Target: a substitution energy of -1.3 eV, within 0.1 eV, from a pool of 15 aluminium-doped crystals. Each run covers one candidate, using PET-OMAD-S in UPET 0.3.1. Below, each candidate is listed with its change in volume per atom from earlier calculations.

```
candidate	crystal structure	defect	change in volume (%)
MgHgS2	R3m	Al-doped, +1.5% biaxial strain in the (0001) plane, cell of 28 atoms	-0.707
Mo5Si3	I4/mcm	Al-doped, cell of 48 atoms	0.347
In2Pt	antifluorite	Al-doped, cell of 24 atoms	-1.207
Si5Ge	P3m1	Al-doped, cell of 36 atoms	0.627
La2Zn2SbAsO2	P4mm	Al-doped, cell of 32 atoms	1.044
TaWSi2Ge2	Amm2	Al-doped, cell of 36 atoms	0.048
Ni4Si3Ge	R3	Al-doped, cell of 32 atoms	-0.535
GaInAsP	R3m	Al-doped, cell of 28 atoms	-0.007
CdSiTeC	P3m1	Al-doped, cell of 36 atoms	0.013
Ge3SnC4	Pm	Al-doped, cell of 32 atoms	0.188
ZrTiSi2	Pmn2_1	Al-doped, cell of 32 atoms	0.764
Si3Ge2Sn	P3m1	Al-doped, cell of 24 atoms	0.912
ZnCu2SiSe4	I-4	Al-doped, cell of 32 atoms	0.384
Si	Ia-3	Al-doped, cell of 32 atoms	0.399
MgZn2CdS4	P3m1	Al-doped, cell of 32 atoms	-1.267
```

Earlier results for aluminium-doped crystals show that those with a larger change in volume per atom mostly have a higher substitution energy. This guides the choice of candidates.

First up is Al-doped GaInAsP: -0.3 eV.

Above target, so we choose a smaller change in volume per atom. Al-doped MgHgS2 (-0.707 %) gives -1.8 eV.

A linear estimate based on the last two results gives a change in volume per atom of about -0.474 %. Of the remaining crystals, Al-doped Ni4Si3Ge is closest at -0.535 %, and its result is -1.3 eV.

This crystal is the one sought, so the search ends after three runs.